This search runs through 13 crystals that contain barium to find an elastic constant C12 of 77 GPa, allowing 3 GPa. Calculations with PBE in VASP are done for one crystal at a time. For each candidate, the mean nearest-neighbour distance is already available from previous calculations.

```
candidate            mean nearest-neighbour distance (Å)
Ba2PbO4 (I4/mmm)                                  2.3054
BaNb2O6 (P-31m)                                   2.0837
Ba2HfO4 (I4/mmm)                                  2.2706
BaTiAl2O6 (R-3)                                   1.9853
BaZn2TeC (P3m1)                                   2.4304
BaZnSbF (P4/nmm)                                  2.7289
Ba2HfPbO6 (Fm-3m)                                 2.2741
Ba3Se2S (P-6m2)                                   3.2895
Ba2TaInO6 (P4/mmm)                                2.2042
Ba4TeSe3 (Pm-3m)                                  3.3860
BaLiPdH3 (P6_3/mmc)                               2.0397
Ba2YbSbO6 (Fm-3m)                                 2.2324
BaCu2Se2 (I4/mmm)                                 2.7010
```

The choice is guided by earlier results for crystals that contain barium. In these, a larger mean nearest-neighbour distance mostly accompanies a lower elastic constant C12.

The search starts with BaLiPdH3, which gives 36 GPa.

To raise the value, a candidate with a smaller mean nearest-neighbour distance is taken: BaTiAl2O6, at 1.9853 Å. The result is 77 GPa.

The search is complete. This crystal is the one that was looked for.